Question: at which strain along [110] under uniaxial stress does the volume per atom of CsSnIBr2 (P4/mmm) reach 42.91 Å³, within 0.03 Å³? Answered by calculations with r2SCAN in GPAW. Settings that can be run are limited to -2, -1, 0, +1 and +2 %.

At +2 % the first run gives 43.07 Å³.

The value is too high. Stretching a crystal usually gives it more volume, so the search moves to +1 %, which gives 42.91 Å³.

That meets the target 42.91 Å³ within tolerance. Search stopped after two runs.